**Choosing the pressure that gives Al3InN4 (P3m1) its target minimum direct gap**

Find the pressure that brings the minimum direct gap of Al3InN4 (P3m1) to 1.436 eV within 0.006 eV. Calculations use PBE+D3(BJ) in CP2K. The runs are restricted to 0, 5, 10 and 15 GPa, and no other settings are available.

The first run, at 0 GPa, gives 1.389 eV. Since the first run was already at an end of the range and came out too low, all remaining settings lie on one side. 10 GPa is next and gives 1.478 eV.

Linearly, the target would lie at about 5.3 GPa. The closest setting available is 5 GPa. It gives 1.439 eV. This falls within the tolerance, which ends the search.